Target: a density of 6.22 g/cm³ for BaTiO3 (R3m), within 0.01 g/cm³. Setting varied: strain along [0001] under uniaxial stress. Each run is calculated with PBEsol in Quantum ESPRESSO 7.5. The workflow accepts -3, -1.5, 0, +1.5 and +3 % as settings and no others.

A first calculation at 0 % gives 6.09 g/cm³. The result is too low, and because stretching a crystal usually lowers its density, the search moves to -1.5 %. This run gives 6.16 g/cm³. The last two runs define a straight line that meets the target at about -2.8 %. The nearest possible setting, -3 %, yields 6.22 g/cm³. With this result inside the tolerance, the workflow finishes after three runs.